We search 11 crystals of space group P-4m2 for a degree of spin polarisation near the Fermi level of 70.09 %, within 2.00 %, calculating one candidate at a time with LDA in VASP.

The table lists the mean nearest-neighbour distance of every candidate, taken from earlier calculations.

| candidate | mean nearest-neighbour distance (Å) |
|---|---|
| RbYCuN2 | 2.34 |
| FeCoNi3Pt3 | 2.54 |
| FePd3Pt4 | 2.68 |
| FeNi3Pt4 | 2.60 |
| TiTaO4 | 1.97 |
| TiNbO4 | 1.96 |
| Co3Ni3Pt2 | 2.52 |
| La2CoAuSb4 | 2.91 |
| HfVO4 | 1.97 |
| RbInCuN2 | 2.29 |
| CoNi3PdPt3 | 2.53 |

Among crystals of space group P-4m2, a larger mean nearest-neighbour distance mostly goes with a lower degree of spin polarisation near the Fermi level, according to earlier results. This guides our next pick.

The first candidate is La2CoAuSb4. It gives 42.24 %.

We need a higher value, so we choose FeNi3Pt4, with a smaller mean nearest-neighbour distance of 2.60 Å. Its result is 25.20 %.

FeNi3Pt4 goes the wrong way. The rule of thumb fails here, and other factors besides the mean nearest-neighbour distance matter. Since the value lies below the target, we move to a smaller mean nearest-neighbour distance and take TiTaO4, at 1.97 Å. It yields 69.61 %.

With this crystal the search is complete after three runs, since it is the one we are looking for.